The aim of this part of the work was to locate the strain along [0001] under uniaxial stress for which the mean nearest-neighbour distance of AlGaO3 (R3c) equals 1.8907 Å within a tolerance of 0.0008 Å. The calculations were carried out with PBEsol in VASP. Since runs are possible only at -3, -1.5, 0, +1.5 and +3 %, the answer is restricted to these values.

An initial calculation at +3 % yields 1.8932 Å. It is known that stretching a crystal usually moves its atoms apart. As the current result was too high, this pointed to 0 % as the next setting, and the run there gave 1.8852 Å. The straight line defined by the last two results crosses the target at approximately +2.1 %, so the next run was made at +1.5 %, the nearest available setting. It yields 1.8891 Å. The target of 1.8907 Å falls between the results obtained at +1.5 % and +3 %, which are neighbours among the available settings. Neither result is within the tolerance, however, and the search therefore found no setting. The closest is +1.5 %, which gave 1.8891 Å, while linear interpolation puts the crossing at about +2.1 %.